Search among crystals of space group P4/nmm for a specified minimum direct gap

A minimum direct gap of 3.6 eV, within 0.1 eV, was sought among 13 crystals of space group P4/nmm by calculating one candidate at a time with rev-vdW-DF2 in VASP 6.6.1.

Earlier calculations have provided the formation energy for each candidate. These values are given below.

| candidate | formation energy (eV/atom) |
|---|---|
| ZnPb2O3 | -1.22 |
| KLiSe | -1.27 |
| SnPbO2 | -1.34 |
| SrBiS2F | -1.95 |
| RbLiSe | -1.25 |
| SrSnF4 | -3.21 |
| CaSnCl4 | -1.69 |
| MgSn2S3 | -0.70 |
| CsLiSe | -1.26 |
| GeSnS2 | -0.31 |
| BaSnF4 | -3.23 |
| CaSn2O3 | -1.88 |
| ZnSe | -0.51 |

Earlier results for crystals of space group P4/nmm show that those with a higher formation energy mostly have a smaller minimum direct gap. This relation was used to guide the choice of candidates.

1. For KLiSe, the first candidate, the calculation gave 2.6 eV.
2. This result is too low, so a candidate with a lower formation energy was taken next: SrBiS2F, with a formation energy of -1.95 eV/atom. It gave 0.8 eV.
3. Contrary to expectation, the result for SrBiS2F lies further from the target, so the formation energy alone is not decisive. Further candidates were then calculated. As the value fell short of the target, BaSnF4, whose formation energy is lower at -3.23 eV/atom, was calculated next and gave 3.6 eV.

At 3.6 eV, the result for BaSnF4 meets the target, and the search was concluded after three runs.